To find the pressure that brings the lattice parameter c of VSi5C6 (P-4m2) to 13.1071 Å, within a tolerance of 0.0090 Å, a sequence of PBEsol calculations was run with VASP 6.6.1. It should be kept in mind that the available settings are limited to 0, 2.5, 5, 7.5 and 10 GPa.

The first run, at 0 GPa, gives 13.2026 Å. The result so far was too high, and since pressure usually shortens the lattice parameters, the next run used 2.5 GPa, which gave 13.1531 Å. Drawing a straight line through the last two points suggests roughly 4.8 GPa, so the run is made at the nearest setting, 5 GPa, which yields 13.1058 Å. The result is therefore close enough to the target, and the search concluded after three runs.